The question was which of 9 crystals of 5 elements has a formation energy of -0.49 eV/atom, within 0.08 eV/atom. The formation energy was calculated with PBEsol in Quantum ESPRESSO, for one candidate at a time. The candidates are listed below together with their mean atomic mass, known from before.

| candidate | mean atomic mass (u) |
|---|---|
| SrCaZrPtO6 (Pmmm) | 51 |
| Zr4TaV3C4N4 (P3m1) | 50 |
| HfWSi4Sn2O16 (P-4m2) | 40 |
| CoPd4PtSiGe2 (Pm) | 95 |
| NaLiLa2Hf4O12 (P1) | 61 |
| Zn2Be3CdTe3Se3 (P31m) | 74 |
| BaNaSrClO6 (F-43m) | 38 |
| Ba2Ni2S2OF2 (I4/mmm) | 57 |
| CuAgHgGeTe4 (Ama2) | 119 |

For crystals of 5 elements, a higher mean atomic mass has been found in earlier results to go mostly with a higher formation energy. The choice was guided by this.

A value of -0.01 eV/atom was obtained for CuAgHgGeTe4, the first candidate. The result exceeded the target, and CoPd4PtSiGe2, whose mean atomic mass was 95 u, was chosen for its lower mean atomic mass. It gave -0.45 eV/atom. This lies within the tolerance, and the search was stopped after two runs, with this crystal as the result.